# Biaxial strain in the (001) plane required for a specified mean nearest-neighbour distance in AlGaCu2O4 (Imm2)

This memo records a search for the biaxial strain in the (001) plane at which AlGaCu2O4 (Imm2) has a mean nearest-neighbour distance of 1.873 Å, within 0.001 Å, using r2SCAN in VASP. Only the settings -1, -0.5, 0, +0.5 and +1 % can be run.

Run 1 at +1 %: 1.895 Å. Status: too high. Because stretching a crystal usually moves its atoms apart, the search moves to 0 %, which yields 1.880 Å. The last two runs, joined by a straight line, give an estimate of about -0.47 %. The next run is at -0.5 %, the nearest setting available, and gives 1.873 Å. The result meets the target of 1.873 Å within tolerance. The search ends after three runs.